# Progress on a search of sulfur-doped crystals that contain bromine by maximum gap near the Fermi level

We are looking for a crystal among 8 sulfur-doped crystals that contain bromine whose maximum gap near the Fermi level is 0.81 eV, to within 0.10 eV. Each candidate is calculated with PBE in VASP 6.6.1, one after the other. The table below lists the change in volume per atom of each candidate, taken from earlier calculations.

```json
[
  {"candidate": "CaMgAsBr", "crystal structure": "Pmm2", "defect": "S-doped, cell of 32 atoms", "change in volume (%)": -0.72},
  {"candidate": "Na3BrO", "crystal structure": "Pm-3m", "defect": "S-doped, cell of 40 atoms", "change in volume (%)": -0.87},
  {"candidate": "Y2CBrN3", "crystal structure": "Cmmm", "defect": "S-doped, cell of 28 atoms", "change in volume (%)": 5.31},
  {"candidate": "Li4Br3Cl", "crystal structure": "Pm-3m", "defect": "S-doped, cell of 32 atoms", "change in volume (%)": 0.28},
  {"candidate": "InBr", "crystal structure": "Cmcm", "defect": "S-doped, cell of 24 atoms", "change in volume (%)": -5.57},
  {"candidate": "Rb3BrCl2", "crystal structure": "P-6m2", "defect": "S-doped, cell of 24 atoms", "change in volume (%)": -0.62},
  {"candidate": "In2IBr", "crystal structure": "Amm2", "defect": "S-doped, cell of 24 atoms", "change in volume (%)": -3.12},
  {"candidate": "CuBr", "crystal structure": "zinc blende", "defect": "S-doped, cell of 32 atoms", "change in volume (%)": -1.26}
]
```

For sulfur-doped crystals that contain bromine, previous results suggest that the change in volume per atom and the maximum gap near the Fermi level tend to rise together: a larger change in volume per atom mostly means a larger maximum gap near the Fermi level. The search makes use of this.

1. A first run for S-doped CaMgAsBr yields 0.92 eV.
2. The target lies lower, so we went to a crystal with a smaller change in volume per atom: S-doped Na3BrO, at -0.87 %, which gives 2.03 eV.
3. Against the rule of thumb, S-doped Na3BrO takes us further from the target. Clearly the change in volume per atom is not the only factor. Since the value is too high, we picked S-doped In2IBr, which has a smaller change in volume per atom of -3.12 %. The result is 0.90 eV.

S-doped In2IBr meets the target with 0.90 eV, after three runs.